## Selecting from crystals that contain lanthanum by their maximum zone-centre phonon frequencies without LO shift

This section searches 14 crystals that contain lanthanum for one with a maximum zone-centre phonon frequency without LO shift of 377.8 cm⁻¹, to within 30.0 cm⁻¹. Candidates are calculated one at a time with PBEsol in Quantum ESPRESSO. The following table collects the volume per atom of every candidate, taken from earlier calculations.

| candidate | structure | volume per atom (Å³) |
|---|---|---|
| LaAlO3 | P6_3/mmc | 13.42 |
| LaSe | rock salt | 27.28 |
| LaBr3 | P6_3/m | 30.25 |
| LaCu5 | P6/mmm | 15.08 |
| NaLaSO | P4/nmm | 19.36 |
| LaAlO3 | I4/mcm | 10.81 |
| LaAlS3 | R-3c | 19.95 |
| LaOF | half-Heusler | 15.40 |
| LaYS3 | P3m1 | 24.01 |
| KLaTiO4 | P4/nmm | 13.95 |
| LaAg | CsCl type | 26.45 |
| La2ZnNiO6 | R-3 | 11.36 |
| La3YN | Pm-3m | 27.04 |
| LaHg | CsCl type | 28.23 |

For crystals that contain lanthanum, it is known from earlier results that the volume per atom and the maximum zone-centre phonon frequency without LO shift mostly move in opposite directions: those with a larger volume per atom tend to have a lower maximum zone-centre phonon frequency without LO shift. This served as a guide in choosing.

Starting with La2ZnNiO6, the calculated maximum zone-centre phonon frequency without LO shift is 648.9 cm⁻¹. The value exceeds the target, and the search therefore moves to a larger volume per atom. For NaLaSO, with a volume per atom of 19.36 Å³, the result is 478.4 cm⁻¹. The last two results define a straight line that reaches the target at a volume per atom of about 24.08 Å³. Of the candidates not yet calculated, LaYS3 (24.01 Å³) is closest, and its result is 287.9 cm⁻¹. By a linear estimate from the last two runs, the target lies at a volume per atom of about 21.82 Å³. The calculation for the nearest remaining candidate, LaAlS3 with 19.95 Å³, gives 383.7 cm⁻¹. With this result the search is complete: this crystal is the one that was looked for, and it took four runs to find it.